### Which biaxial strain in the (11-20) plane gives MoN (NiAs type) the wanted density

At which biaxial strain in the (11-20) plane does the density of MoN (NiAs type) reach 8.820 g/cm³, within 0.010 g/cm³? We answer this with SevenNet-l3i5 calculations in SevenNet. Runs are only possible at the settings -1.6, -0.8, 0, +0.8 and +1.6 %.

The first run, at 0 %, gives 8.966 g/cm³. So far the result is too high. It is known that stretching a crystal usually lowers its density, so +1.6 % is the next setting to try. It gives 8.825 g/cm³. This is within the tolerance, so the search ends.